## Share of In replaced by Y and the lattice parameter b of AlGa3In4N8 (Pm)

Using PBE in VASP, I searched for the share of In replaced by Y at which AlGa3In4N8 (Pm) has a lattice parameter b of 3.439 Å, within 0.006 Å. My runs can be set up at 0, 25, 50, 75 and 100 % and nowhere else.

At 25 %, the first run gives 3.409 Å.

The value is too low. With a single run the direction is not yet clear, so I tried 0 % next, which gives 3.376 Å.

Taking the last two runs and joining them by a straight line gives about 48 % for the target. Running 50 %, the closest available, gives 3.439 Å.

That result lies close enough to the target of 3.439 Å, and the search stops after three runs.

The table below lists all runs described above, in the order in which I made them.

\begin{tabular}{lr}
\hline
share replaced (\%) & b (Å) \\
\hline
25 & 3.409 \\
0 & 3.376 \\
50 & 3.439 \\
\hline
\end{tabular}